This section searches 10 films that contain arsenic for one with an electron affinity of 3.99 eV, within 0.04 eV, calculating one candidate at a time with LDA in SIESTA. Structural relaxation preceded the calculations and was done with PBE.

The table below lists the band gap of each candidate, taken from earlier calculations.

| candidate | crystal structure | film | band gap (eV) |
|---|---|---|---|
| Ca4AsPI2(010) | C2/m | 8.7 Å | 1.5 |
| GaInAs2(11-20) | R3m | 4.2 Å | 1.6 |
| Ga3SbAsP(11-20) | P3m1 | 4.1 Å | 1.5 |
| GaIn2As3(11-20) | P3m1 | 8.5 Å | 0.9 |
| AlGa2In2As5(11-20) | R3m | 4.2 Å | 1.6 |
| Al2InSb2As(11-20) | P3m1 | 6.6 Å | 0.3 |
| AlIn2AsP2(11-20) | P3m1 | 6.2 Å | 0.6 |
| Ga2InSbAs2(11-20) | P3m1 | 8.6 Å | 0.8 |
| Al6SbAs4P(010) | Cm | 12.3 Å | 0.9 |
| Ga2In3AsP4(11-20) | R3m | 8.2 Å | 1.3 |

Guiding the choice is a trend seen in earlier results for films that contain arsenic: a larger band gap mostly goes with a smaller electron affinity. The search begins with Al2InSb2As(11-20), which gives 4.76 eV. Too high. Moving to a larger band gap, the next choice is Ga2InSbAs2(11-20) (0.8 eV), which yields 4.10 eV. This is too high, so a crystal with a larger band gap comes next: GaIn2As3(11-20), whose band gap is 0.9 eV. It gives 4.24 eV. For GaIn2As3(11-20), the value moved the wrong way despite the band gap, which shows that the band gap does not decide everything. The search continues from here. For Ga2In3AsP4(11-20), chosen for its larger band gap of 1.3 eV after a result that was too high, the calculation gives 4.00 eV. The target of 3.99 eV is met within the tolerance by this crystal, and no further candidates are needed.